## Screening crystals that contain phosphorus by minimum direct gap

Using PySCF with PBE, we calculate the minimum direct gap of 9 crystals that contain phosphorus, one at a time, looking for a value of 0.57 eV within 0.07 eV. Before these calculations, all structures were relaxed using r2SCAN. Each candidate is listed below together with its mean atomic mass, which is known in advance.

| candidate | structure | mean atomic mass (u) |
|---|---|---|
| AlGa2P3 | P3m1 | 43.23 |
| Al8Sb3As3P2 | P3m1 | 54.24 |
| AlP | wurtzite | 28.98 |
| InP | zinc blende | 72.90 |
| InP | wurtzite | 72.90 |
| PdP2 | C2/c | 56.12 |
| GaP | wurtzite | 50.35 |
| BP | wurtzite | 20.89 |
| Li3P | P6_3/mmc | 12.95 |

Previous work on crystals that contain phosphorus shows that a higher mean atomic mass mostly comes with a smaller minimum direct gap, which gives us a sensible order in which to try the candidates.

1. The first candidate is AlGa2P3, whose minimum direct gap comes out at 1.79 eV.
2. Too high. A higher mean atomic mass should help, so InP (zinc blende) is next, with a mean atomic mass of 72.90 u. It gives 0.57 eV.

That is within the tolerance, so the search ends here after two runs.